# Selection of a crystal with a prescribed minimum direct gap from crystals of space group R3m

This entry documents a search among 9 crystals of space group R3m for a minimum direct gap of 1.776 eV (tolerance 0.080 eV), evaluating candidates individually with WC in FLEUR MaX-R8.1. Before the present calculations, each structure was relaxed with PBE+D3(BJ).

For every candidate, the mean atomic mass is available in advance, as shown here.

| candidate | mean atomic mass (u) |
|---|---|
| LiLaPCl | 53.1 |
| MoSeS | 69.0 |
| GaInSeS | 73.9 |
| LiYPCl | 40.6 |
| MoS2 | 53.4 |
| As2Te2Se | 96.8 |
| InSe | 96.9 |
| WSeS | 98.3 |
| BiSbTeSe2 | 123.3 |

In earlier results for crystals of space group R3m, the minimum direct gap was mostly smaller when the mean atomic mass was higher. This tendency is used to select among the candidates.

LiYPCl is taken first. Its minimum direct gap comes out as 2.219 eV. To bring the result down, a crystal with a higher mean atomic mass is chosen, namely MoS2 at 53.4 u, and it yields 1.784 eV. This value lies within the tolerance, which identifies the crystal sought. The search stops after two runs.